Our aim is to tune the biaxial strain in the (10-10) plane until the density of TaNbC (P3m1) equals 10.93 g/cm³ within 0.03 g/cm³, with every step computed using r2SCAN in GPAW. For this question we are restricted to runs at 0, +1.5, +3 and +4.5 %.

At 0 %, the initial run gives a value of 11.34 g/cm³.

The result up to this point is too high. It is known that stretching a crystal usually lowers its density, so the setting has to be shifted accordingly, and with +1.5 % the calculation gives 11.13 g/cm³.

From the last two points, a straight line hits the target at about +2.9 %. Running at +3 %, as close as the settings allow, yields 10.94 g/cm³.

Since this is within the tolerance, no further runs are needed, and the search ends after three runs.

The table below lists all of the runs described above, in the order in which they were made.

\begin{tabular}{lr}
\hline
strain (\%) & density (g/cm³) \\
\hline
0 & 11.34 \\
1.5 & 11.13 \\
3 & 10.94 \\
\hline
\end{tabular}